The aim is to find the biaxial strain in the (001) plane at which CsPbBr3 (Pnma) has a band gap of 2.67 eV (within 0.01 eV), using PBEsol calculations carried out with VASP. Only the settings -2.4, -1.2, 0, +1.2 and +2.4 % were accessible in the calculations.

The first run, at +2.4 %, gives 2.65 eV. At the outermost setting the value already fell short of the target, which leaves settings on one side only. Of these, 0 % is run next, with a result of 2.75 eV. The target lies between the results at 0 % and +2.4 %, so the next run is at +1.2 %, between the two, and gives 2.70 eV. Between the adjacent settings +1.2 % and +2.4 % the results enclose 2.67 eV without either lying within the tolerance. A linear estimate between them gives about +1.9 %. The closest of the computed results is 2.65 eV, obtained for +2.4 %.

For reference, the runs discussed above are summarized below in chronological order.

| strain (%) | band gap (eV) |
|---|---|
| 2.4 | 2.65 |
| 0 | 2.75 |
| 1.2 | 2.70 |